Target density in crystals of space group I-4m2

This search looks for a density of 3.855 g/cm³, within 0.100 g/cm³, among 10 crystals of space group I-4m2. Each candidate is calculated in turn, using PET-OMAD-S in UPET 0.3.1.

For all candidates, the mean atomic mass is known in advance:

```
candidate  mean atomic mass (u)
LuScP2O8                   34.2
RbScH4                     22.4
CdPb4Se5                  133.6
Zn5TeSe4                   77.0
Ga2BP3                     40.5
SiGeO4                     27.5
InCuAg2                    98.5
YGeSbS4                    58.8
Si9Ge                      32.5
MgZn2Se3                   65.3
```

For crystals of space group I-4m2, earlier results link the two properties. Those with a higher mean atomic mass mostly have a higher density. The next candidate is chosen on this basis.

The search begins with InCuAg2, which gives 9.979 g/cm³. This is too high. So a crystal with a lower mean atomic mass is next: RbScH4, with 22.4 u. It gives 2.371 g/cm³. A straight line through the last two results puts the target at a mean atomic mass of about 37.2 u. Among those left, LuScP2O8 comes nearest (34.2 u). It gives 5.156 g/cm³. A linear estimate from the last two results gives a mean atomic mass of about 28.7 u. The closest remaining candidate is SiGeO4, at 27.5 u. The result is 4.774 g/cm³. After four runs, the search stopped without a hit. The expected range for the mean atomic mass is 22.4 u to 27.5 u. This follows from the results and the rule used to pick candidates. No untried candidate is inside this range. The best result was 4.774 g/cm³, for SiGeO4.